The search concerns ZnCd5Te3Se3 (Cm) and asks which share of Cd replaced by Hg brings its transverse speed of sound to 1.32 km/s, within 0.01 km/s. The answer is obtained from SevenNet-l3i5 calculations in SevenNet. Calculations are available only at 0, 20, 60, 80 and 100 %.

The search begins at 60 %, where the result is 1.35 km/s. Since the result exceeds the target and the direction of the dependence is not yet known, a further run follows at 0 %. The result there is 1.55 km/s. The last step moved the value away from the target. The next run is therefore made on the other side, at 80 %, and gives 1.32 km/s. With this result inside the tolerance, the search is complete after three runs.